We determine the biaxial strain in the (0001) plane at which the Fermi velocity of FeNi (R-3m) reaches 3.27 ×10⁵ m/s within 0.01 ×10⁵ m/s, using PBE calculations in VASP. The accessible settings are limited to 0, +0.5, +1 and +1.5 %.

At +0.5 %, the initial calculation yields 3.39 ×10⁵ m/s. The value exceeds the target. Since a single run gives no direction, we try +1 % next, obtaining 3.33 ×10⁵ m/s. Next comes +1.5 %, the setting closest to the linear estimate of about +1.50 %. It gives 3.27 ×10⁵ m/s. With 3.27 ×10⁵ m/s at +1.5 %, the target of 3.27 ×10⁵ m/s is reached in three runs.